The question is at which share of F replaced by H the band gap of CaF2 (fluorite) reaches 4.594 eV, within 0.030 eV. I answered it with PBEsol calculations in VASP. Settings other than 0, 37.5, 50, 87.5 and 100 % cannot be run.

The first setting is 0 %. The result is 7.204 eV.

With the first run at the limit of the range giving a value that was too high, every remaining setting lies on one side of it. Next in line was 37.5 %, which gave 4.699 eV.

Still short of the target in the right direction. A run at 50 %, further on, gives 4.532 eV.

There is no setting that meets 4.594 eV within the tolerance. The results for the neighbouring settings 37.5 % and 50 % lie on either side of it, and neither is close enough. 50 % is the closer one, at 4.532 eV. Joining the two results with a straight line gives about 45 % for the target.